### A crystal with a target cohesive energy among crystals that contain magnesium

This section asks which of 11 crystals that contain magnesium reaches a cohesive energy of 3.39 eV/atom, to within 0.08 eV/atom. Candidates are calculated one by one with RPA@HF in VASP. The structures were not relaxed at the level used here. They were relaxed beforehand with r2SCAN.

The candidates and their known mean atomic masses are listed below.

```
candidate         mean atomic mass (u)
Ca2MgO3 (P-3m1)                     25
MgAs2O6 (C2/m)                      30
CaMgC4 (Cmmm)                       19
MgSe (NiAs type)                    52
MgCdSeS (Pmm2)                      62
MgC2 (C2/m)                         16
MgTe (NiAs type)                    76
SrMg2O3 (Immm)                      31
MgS (NiAs type)                     28
Mg2SiGeN4 (I-4)                     26
MgZnO2 (P-4m2)                      30
```

Earlier results for crystals that contain magnesium point to a relation between mean atomic mass and cohesive energy. A higher mean atomic mass mostly comes with a lower cohesive energy. The search is guided by this relation.

1. Beginning with MgZnO2, the calculated cohesive energy is 4.11 eV/atom.
2. Since the result is too high, MgSe is chosen next for its higher mean atomic mass of 52 u. It yields 3.34 eV/atom.

The result meets the target of 3.39 eV/atom within the tolerance. This crystal is the one sought, and the search ends after two runs.